We want the share of Hf replaced by V at which HfC (rock salt) has a density of 12.67 g/cm³, to within 0.30 g/cm³. The runs below use PBEsol in GPAW. For this question, the choice is limited to 0, 33.3, 66.7 and 100 %, since those are the only settings at which runs are possible.

At 33.3 %, the result is 10.99 g/cm³. Since the value is too low and one run says nothing about direction, we add a run at 100 %, which yields 5.94 g/cm³.

A straight line through the last two runs reaches the target at about 11 %. The nearest available setting is 0 %, which gives 12.86 g/cm³. That meets the target within the tolerance, which ends the search after three runs.

The table below lists all runs described above, in the order in which they were made.

| share replaced (%) | density (g/cm³) |
|---|---|
| 33.3 | 10.99 |
| 100 | 5.94 |
| 0 | 12.86 |